### The pressure at which La2MoN2O2 (P-6m2) reaches a target volume per atom

Which pressure gives La2MoN2O2 (P-6m2) a volume per atom of 14.5 Å³, within 0.1 Å³? We address this with PBE calculations in the unnamed code. Calculations are available only at 0, 2.5, 5 and 10 GPa.

The first run, at 0 GPa, gives 15.4 Å³. The result to date is too high. The next step follows from the fact that pressure lowers the volume per atom. Setting 5 GPa gives 14.9 Å³. A linear estimate places the target near 9.0 GPa. The closest available setting is 10 GPa. The run gives 14.5 Å³. This agrees with the target within the tolerance, and the search ends.